# Finding a crystal with a set formation energy among crystals that contain lead

Task: among 12 crystals that contain lead, find one with a formation energy of -0.528 eV/atom ± 0.040 eV/atom. Each candidate is calculated separately with PET-OMat-S in UPET. Earlier calculations give the following mean nearest-neighbour distances for the candidates.

| candidate | structure | mean nearest-neighbour distance (Å) |
|---|---|---|
| IrRuGePb | P4mm | 2.705 |
| Zn2PbN2 | P2/m | 2.119 |
| CdPb3Te4 | Imma | 3.127 |
| Pb5TeS4 | R-3m | 3.039 |
| Na2Au2GePb | Cm | 2.807 |
| Sr4PdPb | Pmn2_1 | 3.258 |
| Si7Ge2Pb | R3m | 2.412 |
| Re6GePbC2 | P4/mmm | 2.238 |
| Pb5TeS4 | I-4m2 | 2.902 |
| SnPb3TeSe2S | Pmmm | 3.054 |
| AgAuPb6 | R-3m | 3.215 |
| Pb3SeS2 | P31m | 2.911 |

Guide for the choice: in earlier results for crystals that contain lead, the formation energy was mostly lower where the mean nearest-neighbour distance was larger. Zn2PbN2 comes first and gives 0.498 eV/atom. The value exceeds the target, so the next candidate has a larger mean nearest-neighbour distance. Pb5TeS4 (R-3m), at 3.039 Å, gives -0.512 eV/atom. The crystal fits the target -0.528 eV/atom. The search is finished.